The question addressed here is at which biaxial strain in its plane the film height of Nb2SeS3 (single layer) reaches 3.282 Å, within 0.005 Å. It is answered by MACE-MPA-0 calculations in MACE. Runs can be performed at 0, +1.2, +2.4 and +4.8 % and at no other settings.

The search begins at 0 %, where the value is 3.337 Å.

The search began at an extreme of the available settings. The value obtained there was too high, which leaves only settings on one side. Of these, +2.4 % is taken next and gives 3.284 Å.

Since this is within the tolerance, the search terminates here, having required two runs.